Target: a basal-plane Drude plasma energy of 6.70 eV (tolerance 0.03 eV) for YSe (rock salt), to be reached by adjusting the biaxial strain in the (001) plane. Method PBEsol, code unnamed. No settings other than -2, -1, +1 and +2 % can be run.

The search begins at -1 %, which gives 6.63 eV. This is under the target. A second point is needed to see which way to move, so the next run is at -2 %: 6.79 eV. No setting meets the tolerance. -2 % and -1 % are neighbours and bracket the target of 6.70 eV, but neither result is close enough. The closest is -1 %, with 6.63 eV. Linear interpolation between the two reaches 6.70 eV at about -1.4 %.